### Finding the biaxial strain in the (0001) plane that gives GaAlAs2 (P3m1) a wanted strain normal to the plane

We want the strain normal to the plane of GaAlAs2 (P3m1) to be 0.828 %, within 0.080 %, and vary the biaxial strain in the (0001) plane to get there. The calculations use GFN1-xTB in tblite 0.8.0. Possible runs are restricted to the settings -1.5, -0.75, +0.75 and +1.5 %.

Run 1 is at +0.75 %. It gives -0.374 %. The value so far is too low. Since a crystal that is stretched in a plane usually gets thinner across it, the next setting should lie on the side that corrects this, so the next run uses -1.5 %. It gives 0.789 %. The run at -1.5 % gives 0.789 %, close enough to 0.828 %. The search is finished after two runs.